The aim of this search is to find which of 11 crystals of space group I4/mcm has a band gap of 2.622 eV, within 0.100 eV. The band gap is calculated with PBE in CP2K 2026.2 for one candidate at a time. Earlier calculations provide the formation energy of each candidate, and the table below summarises them.

| candidate | formation energy (eV/atom) |
|---|---|
| LaAlO3 | -3.24 |
| AlBiO3 | -1.91 |
| Nb5Si3 | -0.68 |
| KBa4P3O | -1.30 |
| LaGaO3 | -2.60 |
| KBa4Bi3O | -1.26 |
| KBa4Sb3O | -1.33 |
| ScAlO3 | -3.07 |
| InP | 0.25 |
| Ba3GeO5 | -2.44 |
| YAlO3 | -3.26 |

Among crystals of space group I4/mcm, earlier results show that those with a higher formation energy mostly have a smaller band gap. This trend guided the choice of candidates.

The first calculation is made for KBa4Sb3O and gives 1.003 eV. The value falls short of the target, and the search therefore moves to a lower formation energy. For LaGaO3, with a formation energy of -2.60 eV/atom, the result is 2.984 eV. By a linear estimate from the last two runs, the target lies at a formation energy of about -2.37 eV/atom. The calculation for the nearest remaining candidate, Ba3GeO5 with -2.44 eV/atom, gives 2.671 eV. This crystal therefore meets the target of 2.622 eV, and no further candidates need to be examined.